**Searching crystals that contain sulfur for a given band gap**

Which of these 12 crystals that contain sulfur has a band gap of 1.86 eV, within 0.09 eV? We calculate the band gap one candidate at a time with HSE06@PBE in GPAW. Before these calculations, the structures had been relaxed with PBE. Listed below is the known mean atomic mass for each of the candidates.

| candidate | structure | mean atomic mass (u) |
|---|---|---|
| K3SbS4 | Cmc2_1 | 45.9 |
| Tl3SbS4 | I-43m | 107.9 |
| Zn3HgS4 | Cm | 65.6 |
| HgSO4 | F-43m | 49.4 |
| Ba3Se2S | P-6m2 | 100.3 |
| AlGaIn2Te2S2 | C2 | 80.7 |
| LiBiS2 | R-3m | 70.0 |
| Zn2CdSe2S | Cm | 72.2 |
| KSbS2 | C2/c | 56.2 |
| In4Te3S | Cmmm | 109.3 |
| Ga4Se3S3 | P1 | 61.2 |
| K3S2O | P3 | 32.9 |

Among crystals that contain sulfur, a higher mean atomic mass has mostly gone with a smaller band gap in earlier results. That guides which candidate we try. First up is K3S2O, which gives 2.73 eV. Since that is too high, we choose KSbS2, with a higher mean atomic mass of 56.2 u, and obtain 2.32 eV. Fit a straight line to the last two results and the target falls at a mean atomic mass of roughly 82.3 u. We take AlGaIn2Te2S2, with 80.7 u, and get 0.92 eV. From the last two results, a straight line gives a mean atomic mass of about 64.2 u. Closest among the rest is Zn3HgS4 at 65.6 u, which gives 2.11 eV. A straight line through the last two results puts the target at a mean atomic mass of about 68.8 u. The nearest remaining candidate is LiBiS2, at 70.0 u, and it gives 1.99 eV. Above the target, so a higher mean atomic mass is next: Zn2CdSe2S with 72.2 u. Result: 1.87 eV. This is the crystal we were after, found after six runs.